This search looks for the biaxial strain in the (0001) plane at which the mean nearest-neighbour distance of CdHgS2 (P3m1) comes to 2.5317 Å, within 0.0001 Å. Each run uses Stillinger-Weber in LAMMPS. Only the values -0.75, 0, +0.75 and +1.5 % can be sampled in the calculations.

A first run at −0.75 % yields 2.5208 Å. The value is too low at this point. We moved to 0 %, since stretching a crystal usually moves its atoms apart. The new value is 2.5292 Å.

The last step went the right way but not far enough. The next run is at +1.5 %, further on, and gives 2.5320 Å. The results at 0 % and +1.5 % bracket the target. A run at +0.75 %, between them, gives 2.5317 Å. This result lies close enough to the target of 2.5317 Å. The search stops after four runs.

For reference, every run is listed below in the order it was made.

| strain (%) | mean nearest-neighbour distance (Å) |
|---|---|
| −0.75 | 2.5208 |
| 0 | 2.5292 |
| 1.5 | 2.5320 |
| 0.75 | 2.5317 |